## Searching among crystals of space group P6/mmm for a given minimum direct gap

Among 9 crystals of space group P6/mmm, we look for one whose minimum direct gap comes to 1.2 eV, allowing 0.1 eV. The minimum direct gap is obtained with PBE in Quantum ESPRESSO 7.5, candidate by candidate.

As a starting point, the mean nearest-neighbour distance of each candidate is taken from earlier calculations and shown in the table.

\begin{tabular}{lr}
\hline
candidate & mean nearest-neighbour distance (Å) \\
\hline
Li3P & 2.4514 \\
Li3N & 2.0160 \\
Cs2Zn3TeN2 & 2.5016 \\
Cs2Mg3SeN2 & 2.5528 \\
KAs4IO6 & 2.1189 \\
La2O3 & 2.4682 \\
Li3As & 2.5328 \\
Cs2Zn3SN2 & 2.4872 \\
In2O3 & 2.2181 \\
\hline
\end{tabular}

Within crystals of space group P6/mmm, earlier results show the minimum direct gap mostly falling as the mean nearest-neighbour distance rises, so that a larger mean nearest-neighbour distance points to a smaller minimum direct gap. This guides the selection. We begin with La2O3, which gives 2.1 eV. Being too high, the value points to a larger mean nearest-neighbour distance. Accordingly, Li3As (2.5328 Å) is calculated next, giving 1.2 eV. Since this falls within the tolerance, the search is complete and this crystal is the answer.